We looked for a crystal with a surface energy of 0.68 J/m², give or take 0.06 J/m², among 13 films that contain palladium. Candidates were calculated one by one with PBEsol in VASP 6.6.1.

Here is the mean nearest-neighbour distance for each candidate, taken from earlier calculations.

```
candidate,crystal structure,film,mean nearest-neighbour distance (Å)
NiPdBi2(11-20),P-3m1,4.2 Å,2.580
PdPtSnSb(11-20),P3m1,4.1 Å,2.624
PdPtSiGe(100),Pmn2_1,3.6 Å,2.413
SrPdPtAs2(110),P4/nmm,8.9 Å,2.610
Ti2Pd3(001),Cmcm,9.1 Å,2.566
Ag2PdO2(010),Immm,9.0 Å,2.123
AlPd(110),CsCl type,8.6 Å,2.572
CoPdO2(11-20),R-3m,5.6 Å,1.867
LiPd2Bi(110),Heusler,4.6 Å,2.623
FeCo2Pd2(001),C2/m,10.4 Å,2.414
InPd(110),CsCl type,6.9 Å,2.760
NaPd3(100),I4/mmm,7.9 Å,2.705
Co3Pd2(001),C2/m,4.1 Å,2.403
```

In earlier results for films that contain palladium, the ones with a larger mean nearest-neighbour distance have mostly had a lower surface energy. We use this to pick the next candidate.

1. A first calculation for PdPtSiGe(100) gives a surface energy of 1.21 J/m².
2. Since that is too high, we pick LiPd2Bi(110), whose mean nearest-neighbour distance is larger at 2.623 Å. Its result is 0.67 J/m².

That matches the target of 0.68 J/m², so the search ends here.